Target volume per atom of GaIn3Sb2As2 (R3m): scan over strain along [11-20] under uniaxial stress

The task was to find the strain along [11-20] under uniaxial stress at which the volume per atom of GaIn3Sb2As2 (R3m) reached 30.86 Å³, within 0.01 Å³. This was answered with calculations using vdW-DF-cx in SIESTA. Calculations were possible only at -1, -0.5, 0, +0.5 and +1 %, so the search was restricted to these settings.

At 0 %, the first calculation gave 30.82 Å³. The value at that point was too low. Since stretching a crystal usually gives it more volume, the next run used +0.5 %, which gave 30.88 Å³. Both 0 % and +0.5 % were run, and their results bracketed 30.86 Å³ without either falling inside the tolerance. The nearer one was +0.5 %, which gave 30.88 Å³. Joining the two results by a straight line suggested that the target would be met at about +0.33 %.